# Finding the pressure that gives a target lattice parameter c for LiTa2HO6 (R3)

For LiTa2HO6 (R3), I searched for the pressure that gives a lattice parameter c of 13.983 Å within 0.020 Å, using MACE-MPA-0 in MACE. Only 0, 5, 10 and 20 GPa can be run, and nothing in between.

At 0 GPa the result is 14.264 Å. The value so far is too high. Since pressure usually shortens the lattice parameters, the next setting to try is 10 GPa, which gives 13.993 Å. The target was 13.983 Å, and this result is within the tolerance, which ends the search.